Finding the share of N replaced by C at which TaNb4N5 (Amm2) reaches a target lattice parameter b

The goal is to find the share of N replaced by C that brings the lattice parameter b of TaNb4N5 (Amm2) to 15.03 Å, with a tolerance of 0.03 Å. Each run is a PET-MAD-S 1.6 calculation in UPET. In this exercise, calculations are limited to 0, 40, 60, 80 and 100 %.

The first run, at 40 %, gives 14.94 Å.

The value lies below the target, and one run alone does not show the direction. So we also calculate at 80 % and get 15.27 Å.

A straight line through the last two runs reaches the target at about 51 %. The nearest available setting is 60 %, which gives 15.08 Å.

The target of 15.03 Å sits between the results for 40 % and 60 %, but no setting lies between these two, and neither result is within the tolerance. The closest is 60 %, with 15.08 Å. A straight line through both results hits the target at about 53 %.

All runs so far are summarised below, listed in the order in which they were made.

| share replaced (%) | b (Å) |
|---|---|
| 40 | 14.94 |
| 80 | 15.27 |
| 60 | 15.08 |